For SrZrN2 (R-3m), a maximum zone-centre phonon frequency without LO shift of 616.9 cm⁻¹ is wanted, within 1.0 cm⁻¹. The biaxial strain in the (0001) plane that gives it is found from LDA calculations in VASP. Calculations can be carried out at -2.4, -1.6, -0.8 and 0 %, and at no other settings.

A first run at -2.4 % gives 625.4 cm⁻¹. Too high a value was returned by the first run. That run had been made at an extreme setting. For this reason the remaining candidates all lie on one side, and -0.8 % is taken next. The result is 608.3 cm⁻¹. By a linear estimate, about -1.60 % is needed. This is rounded to -1.6 %. There, 617.0 cm⁻¹ is obtained. With this, the tolerance is met after three runs. No further runs are made.